Among 14 crystals that contain tin, one with a formation energy of -0.4801 eV/atom, within 0.0300 eV/atom, is sought. Candidates are calculated one at a time with PET-OMat-S in UPET 0.3.1. For each candidate, the mean nearest-neighbour distance is known from earlier calculations:

| candidate | structure | mean nearest-neighbour distance (Å) |
|---|---|---|
| GeSnS2 | P4/mmm | 2.83 |
| PtSn3S8 | R-3m | 2.49 |
| KSnH3 | cubic perovskite | 2.37 |
| Ni6Cu2PdSn3 | P-3m1 | 2.55 |
| Sc5Sn3 | P6_3/mcm | 2.93 |
| CuAg4PdSn2 | Pm | 2.86 |
| Si5Sn3 | Pmm2 | 2.49 |
| Li5AlAgSn | R3m | 2.76 |
| SnPb5Se3S3 | Cm | 2.97 |
| Co3PtSi2Sn2 | Pm | 2.36 |
| Al6AuSn | P4/nmm | 2.88 |
| SrCaSn | Pnma | 3.30 |
| HgSnTeS | P4/mmm | 2.83 |
| SnPbSe2 | P4/mmm | 3.07 |

In earlier results for crystals that contain tin, mean nearest-neighbour distance and formation energy mostly move in opposite directions, a larger mean nearest-neighbour distance coming with lower values of formation energy. The next candidate is chosen accordingly.

The search starts with Ni6Cu2PdSn3: -0.1689 eV/atom. The value is too high, so CuAg4PdSn2 is tried next for its larger mean nearest-neighbour distance of 2.86 Å. It gives -0.0808 eV/atom. The result for CuAg4PdSn2 moved away from the target, against the rule of thumb, so the mean nearest-neighbour distance is not all that counts. The search goes on. Since the value is above the target, a candidate with a larger mean nearest-neighbour distance is chosen: SrCaSn, at 3.30 Å. Its result is -0.6816 eV/atom. The last two results, joined by a straight line, suggest a mean nearest-neighbour distance of about 3.15 Å. Among the rest, SnPbSe2 (3.07 Å) is nearest. It gives -0.4982 eV/atom. The search therefore ends here with the crystal sought.